At which share of As replaced by Sb does the lattice parameter a of Al3As2P (Cm) come to 17.5422 Å, within 0.0500 Å? We settle this by calculations with r2SCAN in VASP. Calculations are available only at the following settings: 0, 25, 50, 75 and 100 %.

The first run, at 50 %, gives 17.7627 Å. Being above the target, this result calls for a second run to find the trend. At 75 % we obtain 17.9591 Å.

Following a straight line through the previous two results leads to about 22 %, so the next run is at 25 %. It gives 17.5104 Å. The result lies within the tolerance of the target value, so no further runs are needed.